InSb (wurtzite): solving for the share of Sb replaced by Te at a wanted lattice parameter a

Target: lattice parameter a of InSb (wurtzite) equal to 4.78 Å within 0.01 Å, varying share of Sb replaced by Te. Method PBE, code VASP. Only 0, 5.56, 12.5 and 25 % can be run, and nothing in between.

I began at 12.5 % and got 4.73 Å. The value is below target. To find the direction, a second run at 25 % gives 4.78 Å. That is within the tolerance of the target, so the search stops here after two runs.